Which biaxial strain in the (010) plane brings the strain normal to the plane of Fe2NiPt (Cmmm) to −1.3 %, within 0.3 %? The answer is sought with PBEsol in VASP. Calculations are available only at the following settings: -3, -1.5, +1.5 and +3 %.

Starting at +3 %, the run gives −3.0 %.

So far the result is too low. It is known that a crystal that is stretched in a plane usually gets thinner across it. The search therefore continues with +1.5 % and obtains −1.5 %.

The run at +1.5 % gives −1.5 %, which meets the target. That ends the search after two runs.